To find the biaxial strain in the (0001) plane that brings the strain normal to the plane of Zn4HgSe2S3 (Cm) to 1.4 %, within a tolerance of 0.1 %, a sequence of PBEsol calculations was run with VASP. It should be kept in mind that the available settings are limited to -2, -1, +1 and +2 %.

At -1 %, the initial calculation yields 0.7 %.

The result so far was too low, and since a crystal that is stretched in a plane usually gets thinner across it, the next run used -2 %, which gave 1.4 %. This value is within the tolerance of the target, so no further runs were needed, and the search was complete after two runs.